### A worked example: the change in volume per atom of Ni3AgSn2Sb (Cm) as a function of the pressure

In this example, the question is at which pressure the change in volume per atom of Ni3AgSn2Sb (Cm) reaches -10.20 %, within 0.30 %. To answer it, we run calculations with PBEsol in VASP. Before you choose, check which settings are available. The calculations exist only for 4, 8, 12 and 16 GPa.

As a first run, we take 12 GPa. This gives -8.06 %. That is too high. With only one run, we do not yet know which way to go, so a second run is made at 8 GPa. It gives -5.79 %.

Next, we draw a straight line through the last two points. It meets the target near 15.8 GPa, so we run at 16 GPa, the closest setting, and get -10.04 %. We are now within the tolerance, which ends the search after three runs.